## Finding a target Debye temperature among crystals of two elements

The question was which of 12 crystals of two elements had a Debye temperature of 361.0 K, within 6.0 K. It was answered by MEAM calculations in LAMMPS 22 Jul 2025, one candidate after another.

The following table lists the mean atomic mass of each candidate, which was known before any calculation.

\begin{tabular}{lr}
\hline
candidate & mean atomic mass (u) \\
\hline
AlPd8 (I4/mmm) & 98 \\
Ni3Pd2 (C2/m) & 78 \\
NiPd (P4mm) & 83 \\
Fe5Ni (C2/m) & 56 \\
Cu5Pt (Cmmm) & 85 \\
MgAl (R-3m) & 26 \\
CuAg (R-3m) & 86 \\
CoCu3 (Cmmm) & 62 \\
CoCu (Imma) & 61 \\
CoNi3 (Cu3Au type) & 59 \\
Ti5Co11 (P4mm) & 55 \\
FeNi4 (C2/m) & 58 \\
\hline
\end{tabular}

Candidates were chosen using a trend seen in earlier results for crystals of two elements, where a higher mean atomic mass mostly came with a lower Debye temperature. The search began with AlPd8, whose Debye temperature came out as 278.1 K. Being too low, this pointed to a crystal with a lower mean atomic mass. The choice was NiPd, with 83 u, and it gave 355.4 K. The value was within the tolerance, so this crystal was taken as the result of the search.